**Screening of crystals that contain sulfur for a given effective hole mass**

Among 10 crystals that contain sulfur, a crystal with an effective hole mass of 0.51 mₑ, within 0.05 mₑ, is sought. Candidates are calculated one after another with TPSS, using VASP 6.6.1. The crystal structures had been relaxed with PBEsol beforehand.

The following table gives, for each candidate, the minimum direct gap taken from earlier calculations.

\begin{tabular}{lrr}
\hline
candidate & structure & minimum direct gap (eV) \\
\hline
PbS2O5 & P2\_1/c & 3.9 \\
CdZnS2 & P3m1 & 1.6 \\
BePbSeS & P3m1 & 0.7 \\
K5PS4Cl2 & Amm2 & 3.1 \\
HgPbSeS & P3m1 & 0.6 \\
GeSO3 & P2\_1/m & 3.4 \\
Zn3CdS4 & P3m1 & 1.8 \\
Cd3SeS2 & Cm & 1.1 \\
Ge3SnS4 & Cm & 0.9 \\
Mg3Hg2SeS4 & R3m & 0.4 \\
\hline
\end{tabular}

Earlier results show a trend for crystals that contain sulfur: those with a larger minimum direct gap mostly have a larger effective hole mass. Candidates are chosen with this in mind.

Beginning with Ge3SnS4, the calculation yields an effective hole mass of 0.24 mₑ. To bring the result up, a candidate with a larger minimum direct gap is needed. The next calculation is for Cd3SeS2, with a minimum direct gap of 1.1 eV, and gives 0.33 mₑ. Because the result lies below the target, the choice falls on a crystal with a larger minimum direct gap, namely Zn3CdS4 (1.8 eV). The calculated value is 0.52 mₑ. This satisfies the tolerance, so the crystal is the one sought. The search required three runs in total.